We search 13 crystals of space group Cmmm for one with a Debye temperature of 545.6 K to within 10.0 K, running PET-OMAD-S calculations in UPET one candidate at a time. Here are the candidates together with their known mean atomic mass.

```
candidate    mean atomic mass (u)
AgMo                          102
Ta2NbW3                       168
Ca4ZnCdN4                      39
WMoSi4                         65
NaBiS2                         74
ScWO4                          49
Hf2AlGa                       113
TaMo3                         117
TiTaAl6                        49
Y2Sc4AlGaN8                    35
TaNbMo2                       116
SrCaPd4P4                      68
Al6CuRu5                       61
```

We let earlier results for crystals of space group Cmmm guide the choice. In those, the ones with a higher mean atomic mass mostly have a lower Debye temperature.

1. Our first calculation is for Al6CuRu5, and it gives a Debye temperature of 508.6 K.
2. We need to go up, so we try a lower mean atomic mass: ScWO4 at 49 u, which gives 540.5 K.

That lies close enough to 545.6 K, so this is the crystal the search was meant to find.